Calculations with MACE-MPA-0+D3(BJ) in MACE are used to identify which of 14 crystals of space group Amm2 that contain oxygen reaches a density of 3.29 g/cm³, within 0.10 g/cm³. The candidates are treated one at a time.

As a guide, the following table gives the mean atomic mass of each crystal, already known.

```
candidate,mean atomic mass (u)
Na3TaNb2O9,39
SrCaZr2O6,41
BaHf2SnO6,71
Sr2ZrTiO6,41
MgSiP2O8,20
Sr3HfTiSnO9,50
MgZn2CdO4,41
SrCaLi4Nb4O14,31
KScHf2O6,54
Ba4ZrHfTi2O12,55
NaLaZr2O6,44
CsLiTa2O6,60
KYHf2O6,58
KLaHf2O6,63
```

The choice of candidates is guided by a trend seen in earlier results for crystals of space group Amm2 that contain oxygen, in which a higher mean atomic mass is mostly accompanied by a higher density.

1. The first calculation, for BaHf2SnO6, yields 8.09 g/cm³.
2. Too high, then. Moving to a lower mean atomic mass leads to MgSiP2O8 (20 u), for which the calculation returns 3.28 g/cm³.

With this value close to 3.29 g/cm³, the search has found its crystal after two runs.